Which biaxial strain in the (001) plane gives ZnO2 (Pa-3) a band gap of 2.813 eV, to a tolerance of 0.009 eV? Runs with r2SCAN in the unnamed plane-wave code settle the question. Only the settings 0, +1, +2 and +3 % may be used for the runs.

Starting at 0 %, one obtains 2.882 eV. At the extreme setting used first, the value was too high. This leaves only the settings on one side to be tried. The run at +2 % gives 2.752 eV.

From the last two runs, a linear estimate puts the target at about +1.1 %. At +1 %, the nearest setting to this, the result is 2.815 eV. With 2.815 eV at +1 %, the result is within tolerance, and the search ends after three runs.